Which biaxial strain in its plane brings the minimum direct gap of Ga3TeSeS (single layer) to 2.258 eV within 0.030 eV? Runs with GLLB-SC in GPAW 26.7.0 answer this. All crystal structures had been relaxed with r2SCAN before these calculations. The search is limited to 0, +0.75, +1.5 and +3 %. Runs at other settings are not possible.

A first calculation at 0 % returns 2.782 eV.

After a first run at the end of the range that came out too high, only one direction is left. +0.75 % gives 2.739 eV.

Still short of the target. We go on to +3 %, which gives 2.274 eV.

That is close enough to 2.258 eV. The search stops after three runs.

The following table gives every run in sequence.

```
strain (%)  minimum direct gap (eV)
0                             2.782
0.75                          2.739
3                             2.274
```